## Searching crystals that contain barium for a crystal with a given maximum zone-centre phonon frequency without LO shift

We calculate the maximum zone-centre phonon frequency without LO shift of 10 crystals that contain barium one by one with SevenNet-l3i5+D3(BJ) in SevenNet 0.13.0 until one reaches 216 cm⁻¹ within 20 cm⁻¹. The following table gives the known mean atomic mass for each candidate.

```
candidate,structure,mean atomic mass (u)
BaTiO3,P4mm,46.64
BaSrTe2O6,Pm,57.61
BaCaTi2O6,Imm2,36.91
BaTiAl2O6,R32,33.52
BaCaTi2O6,R3m,36.91
BaCaZrTiO6,F-43m,41.25
BaTi2SnO6,Amm2,44.78
BaZrGe2O7,Imma,44.16
BaCl2,P-62m,69.41
BaHgAsF,P4/nmm,107.96
```

For crystals that contain barium, earlier results show that the maximum zone-centre phonon frequency without LO shift mostly falls as the mean atomic mass rises, with a higher mean atomic mass giving a lower maximum zone-centre phonon frequency without LO shift. This steers the search. First we calculate BaCaTi2O6 (R3m) and obtain 803 cm⁻¹. The last value lies above the target, so the next candidate needs a higher mean atomic mass. We choose BaCl2 (69.41 u), which gives 218 cm⁻¹. The search ends with BaCl2, which gives 218 cm⁻¹ and meets the target.